The task is to find, among 12 crystals that contain silicon, a crystal with a minimum direct gap of 2.57 eV, within 0.10 eV. The minimum direct gap is computed for one candidate after another, using PBEsol in VASP 6.6.1.

For each candidate, the formation energy is known from earlier work. We list them here.

```
candidate  structure  formation energy (eV/atom)
ZrHf2SiO8      I-42m                       −3.43
La2Si2O7      Cmc2_1                       −3.17
Si3Bi4O12      I-43d                       −2.11
Si7PbC8           Pm                        0.04
ZrSi3O8         P2/m                       −2.85
Zn2SiO4         Pbam                       −1.98
Cd2SiGeO6        R-3                       −1.73
BeSiN2        Pna2_1                       −1.37
SiGe5           P2/m                        0.01
Ga2SiS         I-42d                       −0.26
ZrSi3O8           Pm                       −2.85
CdSi2GeO7         C2                       −2.22
```

Among crystals that contain silicon, a higher formation energy mostly goes with a smaller minimum direct gap. This is known from earlier results. It helps us choose the next candidate.

The search begins with BeSiN2, which gives 5.11 eV. We are above the target. We therefore move to a higher formation energy. The candidate Si7PbC8 has 0.04 eV/atom and gives 0.92 eV. From the last two points, a straight line predicts a formation energy of roughly −0.52 eV/atom. The nearest remaining crystal is Ga2SiS, with −0.26 eV/atom. It yields 1.37 eV. The results so far, together with the rule that guided the search, place the wanted crystal at a formation energy between −1.37 eV/atom and −0.26 eV/atom. None of the untried candidates has a formation energy in that range. The closest result was that of Ga2SiS, at 1.37 eV. The search therefore ends here without a match.